### Finding the strain along [100] under uniaxial stress at which Ga3In3Se4S2 (Cm) reaches a set minimum direct gap

Goal: a minimum direct gap of 0.95 eV for Ga3In3Se4S2 (Cm), within 0.01 eV, by adjusting the strain along [100] under uniaxial stress. All runs use r2SCAN+D3(BJ) in VASP 6.6.1. The available settings are -3, -2, -1 and 0 %. I cannot run the calculation at any other value.

The first run, at 0 %, gives 1.17 eV. Because the first run, at the end of the range, gave a value that was too high, I could only move in one direction. I chose -1 % and obtained 1.10 eV. A linear estimate from the last two runs puts the target near -3.1 %, so I run at -3 %, the closest setting available. It gives 0.95 eV. The search is complete after three runs, as the result falls within the tolerance.